# Picking out a crystal of wanted formation energy from crystals that contain cadmium

Using MACE 0.3.16 with MACE-MPA-0, we calculate the formation energy of 12 crystals that contain cadmium one at a time, until one reaches -0.9278 eV/atom within 0.0500 eV/atom. Earlier calculations give the volume per atom of each candidate, listed below.

```
candidate           volume per atom (Å³)
CaTiCd4Sb4 (P2/m)                   27.1
Zn2Cd2HgTe5 (Cm)                    33.9
MgCdSe2O8 (C2/m)                    14.0
CaZnCdS3 (P3m1)                     25.9
ZnCdO2 (P-4m2)                      14.5
Al2CdS4 (spinel)                    19.8
Zn7CdO8 (Amm2)                      12.9
MgCdSi2As2P2 (C2)                   22.8
ZnCdSn2As4 (I-4)                    27.8
GaCd2Ni3 (P4/mmm)                   14.4
Mg2ZnCdSeS3 (Amm2)                  24.1
CdPbSe2 (I4/mcm)                    26.2
```

Guiding the search is a trend seen earlier in crystals that contain cadmium, whose members with a larger volume per atom mostly show a higher formation energy.

Starting from ZnCdSn2As4, the calculated formation energy is -0.1618 eV/atom. With the result too high, we turn to Al2CdS4, which has a smaller volume per atom (19.8 Å³). Result: -0.9553 eV/atom. With this result, the crystal that was looked for is found after two runs.